Screening crystals of space group Imm2 for a given minimum optical phonon frequency

Which of the 15 crystals of space group Imm2 has a minimum optical phonon frequency of 42.7 cm⁻¹, to within 8.0 cm⁻¹? Calculations with PET-OMat-S in UPET answer this, taking one candidate at a time.

Earlier calculations give the following values of bulk modulus for the candidates.

| candidate | bulk modulus (GPa) |
|---|---|
| Ce2Al2SiGe | 75.3 |
| NbW3C4 | 350.2 |
| Al3SbAsP | 63.9 |
| GeSn3C2 | 81.4 |
| CuGe2Te2Se | 30.0 |
| Au2GeSe3 | 54.0 |
| Al3Sb2As | 53.6 |
| TaNbWC3 | 310.1 |
| ZrVN2 | 242.0 |
| Mg7SeS6 | 53.4 |
| Ga3SbPN | 73.0 |
| Ta5CrC3N3 | 289.2 |
| Al2InSbAs2 | 54.3 |
| TiTaN2 | 297.9 |
| Si2GeSnC2 | 92.4 |

Earlier results for crystals of space group Imm2 show that those with a higher bulk modulus mostly have a higher minimum optical phonon frequency. This guides the choice of the next candidate. Run 1: NbW3C4, 165.0 cm⁻¹. Too high. Next: GeSn3C2, with a lower bulk modulus (81.4 GPa). Result: 70.5 cm⁻¹. The result exceeds the target. The next candidate has a lower bulk modulus: CuGe2Te2Se (30.0 GPa), giving 43.3 cm⁻¹. This crystal is the one sought, and the search ends after three runs.